Finding a crystal with a target defect formation energy among gallium vacancies

We want to find which of 16 gallium vacancies has a defect formation energy of 3.1 eV, within 0.3 eV. We calculate the defect formation energy for one candidate at a time with PET-OMat-S in UPET. From earlier calculations, I already know the outward shift of the neighbours of every candidate:

| candidate | crystal structure | defect | mean outward shift of neighbours (Å) |
|---|---|---|---|
| GaAs | Cmc2_1 | Ga vacancy, +1% biaxial strain in the (10-10) plane, cell of 31 atoms | -0.243 |
| GaAl3N4 | P-43m | Ga vacancy, cell of 31 atoms | 0.151 |
| AlGa4PN4 | R3m | Ga vacancy (site 1 of 4), cell of 29 atoms | 0.030 |
| GaIn2N3 | C2/m | Ga vacancy, +2.25% biaxial strain in the (10-10) plane, cell of 23 atoms | 0.160 |
| Al2Ga4SbP5 | Cm | Ga vacancy (site 2 of 4), cell of 23 atoms | -0.103 |
| Al3GaO6 | R3 | Ga vacancy, cell of 39 atoms | 0.133 |
| Al3Ga2InN6 | Cm | Ga vacancy (site 2 of 2), cell of 35 atoms | 0.260 |
| AlGa3Sb2As2 | Pmm2 | Ga vacancy (site 2 of 4), cell of 31 atoms | -0.332 |
| Ga5InP6 | Pmm2 | Ga vacancy (site 2 of 3), cell of 23 atoms | -0.064 |
| Mn3Ga | I4/mmm | Ga vacancy, cell of 31 atoms | -0.056 |
| Ga7Te10 | R32 | Ga vacancy (site 1 of 3), cell of 33 atoms | 0.137 |
| AlGa5As6 | Pm | Ga vacancy (site 1 of 5), cell of 23 atoms | -0.132 |
| Ga2SeS | – | Ga vacancy (next to 1 Ga and 3 Se), sheet, cell of 35 atoms | -0.325 |
| MnGa2S4 | I-4 | Ga vacancy (site 2 of 2), cell of 34 atoms | -0.355 |
| ScAlGaN3 | P3m1 | Ga vacancy, cell of 23 atoms | 0.095 |
| Sc3GaC | Pm-3m | Ga vacancy, cell of 34 atoms | 0.044 |

The choice follows a trend from earlier results. In gallium vacancies, the defect formation energy is mostly higher when the outward shift of the neighbours is larger.

1. We begin the search with the Ga vacancy in Al3Ga2InN6. Its defect formation energy comes out as 6.9 eV.
2. This is above the target, so we pick a crystal with a smaller outward shift of the neighbours next: the Ga vacancy in Ga5InP6, with an outward shift of the neighbours of -0.064 Å. It gives 4.2 eV.
3. A straight line through the last two results places the target at an outward shift of the neighbours of about -0.196 Å. Of the remaining candidates, the Ga vacancy in GaAs comes closest (-0.243 Å), and it gives 2.3 eV.
4. A linear estimate from the last two results points to an outward shift of the neighbours of about -0.168 Å. The Ga vacancy in AlGa5As6 comes closest among those left, with -0.132 Å, and gives 3.0 eV.

That is close enough to 3.1 eV, and the search ends with this crystal.